## Reaching a chosen strain normal to the plane in SiGe7 (P-43m) by adjusting biaxial strain in the (110) plane

At which biaxial strain in the (110) plane does the strain normal to the plane of SiGe7 (P-43m) reach −1.1 %, within 0.1 %? To answer this, calculations with MACE-MPA-0 in MACE 0.3.16 are run at several settings. Runs can be made at -2, -1, +1 and +2 %, but not at values in between or beyond these.

At −1 %, the initial run gives a value of 0.6 %.
The result up to this point is too high. It is known that a crystal that is stretched in a plane usually gets thinner across it, so the setting has to be shifted accordingly, and with +2 % the calculation gives −1.1 %.
With this result inside the tolerance, the search stops, having taken two runs in total.